In this example, runs with PET-MAD-S 1.6 in UPET are made at different settings of share of La replaced by Y until the density of LaCd (CsCl type) lies within 0.030 g/cm³ of 6.624 g/cm³. The setting can take only the values 0, 33.3, 66.7 and 100 %, and each run uses one of these.

Starting at 0 %, the calculation gives 6.935 g/cm³. An extreme setting was used first, and the value it produced is above the target. Because no setting lies further out, the search proceeds inward to 66.7 %, which gives 6.609 g/cm³. This meets the target of 6.624 g/cm³ within the tolerance. The search is complete.